### Searching films that contain selenium for a given ionisation energy

Which of 12 films that contain selenium has an ionisation energy of 6.979 eV, within 0.080 eV? Candidates are calculated one by one with HSE06@PBE in GPAW 26.7.0. The crystal structures were relaxed beforehand with PBE. Candidates and their band gap, from earlier calculations:

```
candidate          crystal structure                     film  band gap (eV)
BaSe(110)                  rock salt                    4.7 Å          3.236
Na2Se(110)                         –  10 Å, Na at the surface          2.845
GaPSe4(100)                      I-4                    9.0 Å          2.103
GeSn2Te2Se(11-20)               P3m1                    4.3 Å          1.337
ZnSe(110)                zinc blende                   10.1 Å          2.669
Te5Se(100)                        P2                   11.6 Å          0.681
Cd2TeSe(11-20)                  P3m1                    4.5 Å          2.863
Mg3Zn3Se5S(010)                   Cm                    6.2 Å          3.266
PbSeO3(001)                   P2_1/m                    6.4 Å          4.960
ZnBeSe2(11-20)                  P3m1                    3.9 Å          4.254
NaSbSeS(11-20)                   R3m                    8.1 Å          2.058
AgSbTeSe(11-20)                 P3m1                    4.2 Å          2.384
```

Among films that contain selenium, those with a larger band gap mostly have a higher ionisation energy, according to earlier results. The choice follows that.

To begin, Mg3Zn3Se5S(010) was calculated. It gives 6.614 eV. Too low. A crystal with a larger band gap comes next: ZnBeSe2(11-20), at 4.254 eV. It gives 6.929 eV. This is the crystal that was looked for.